I searched 13 crystals that contain lutetium for a formation energy of -3.262 eV/atom, allowing 0.100 eV/atom either way, calculating one candidate at a time with LDA in GPAW 26.7.0. From earlier calculations I already have the volume per atom of every candidate. They are listed here:

```
candidate     structure  volume per atom (Å³)
LuYAl2O6          I-42m                  9.65
LuAuSn           P6_3mc                 21.39
LuNbSi2O8         I-4m2                 10.59
LuRu2Si2         I4/mmm                 15.56
Na3LuY2S6          C2/m                 20.90
LuFe4P12           Im-3                 13.17
LuGaO3         P6_3/mmc                 11.75
LuAuSn     half-Heusler                 22.81
LuZnSn     half-Heusler                 21.16
LuTl3        Cu3Au type                 23.82
LuCuS2             P3m1                 18.13
LuAlGa2S6            R3                 18.66
LuYCo6B4         P6/mmm                 10.15
```

I chose candidates using a trend from earlier results for crystals that contain lutetium. Within this group, a larger volume per atom is mostly accompanied by a higher formation energy.

I started with LuAuSn (half-Heusler), whose formation energy came out as -0.887 eV/atom. To bring the value down, I turned to a crystal with a smaller volume per atom. That was LuGaO3, at 11.75 Å³, which gave -3.019 eV/atom. A straight line through the last two results puts the target at a volume per atom of about 10.49 Å³. Of the candidates left, LuNbSi2O8 comes nearest with 10.59 Å³, and it gave -3.254 eV/atom. With this result within the tolerance, the search is over after three runs, and this is the crystal I was after.